Among 13 crystals that contain gallium, one is to be found whose estimated Vickers hardness equals 4.9 GPa within a tolerance of 0.2 GPa. The candidates are calculated one after another, with PET-OMat-S+D3(BJ) in UPET 0.3.1.

For each candidate, the bulk modulus has been calculated previously. These values are collected in the table.

```
candidate,bulk modulus (GPa)
GaIn3Sb4 (P-43m),43.7
GaIn2SbAs2 (Cm),51.8
GaP (zinc blende),82.1
Ga4InAs4P (I-4),64.8
AlGa4In2Sb7 (Imm2),48.1
AlGaInSb2As (Pm),51.8
Ga4In2Sb3As3 (P3m1),53.6
GaN (zinc blende),174.6
Ga5As4P (Cm),68.3
Ga3InAs4 (P-4m2),63.4
Al3Ga3As5P (P3m1),72.0
Ga3InSb4 (P-4m2),47.9
Ga4In3Sb7 (R3m),43.4
```

Among crystals that contain gallium, a higher bulk modulus has mostly been found to go with a higher estimated Vickers hardness. The choice of candidates is guided accordingly.

The first candidate chosen is Al3Ga3As5P. Its estimated Vickers hardness is calculated as 6.2 GPa.

A value above the target calls for a crystal with a lower bulk modulus. The choice falls on Ga3InAs4 (63.4 GPa), which yields 5.0 GPa.

The value of 5.0 GPa for Ga3InAs4 is close enough to the target, so no further candidates are calculated.